**Search over strain along [0001] under uniaxial stress for a target transverse strain of CdSnPb2Se4 (R3m)**

This search looked for the strain along [0001] under uniaxial stress that brought the transverse strain of CdSnPb2Se4 (R3m) to -0.6 %, within 0.1 %, using PBEsol calculations in the unnamed plane-wave code. Only -1.6, -0.8, +0.8 and +1.6 % were available as settings for the runs.

A first run was made at +0.8 %, giving -0.3 %. At this point the result was too high. It is known that a crystal that is stretched in one direction usually shrinks across it, so the search moved to +1.6 %. This gave -0.6 %. That value was close enough to -0.6 %, and the search stopped there, having taken two runs.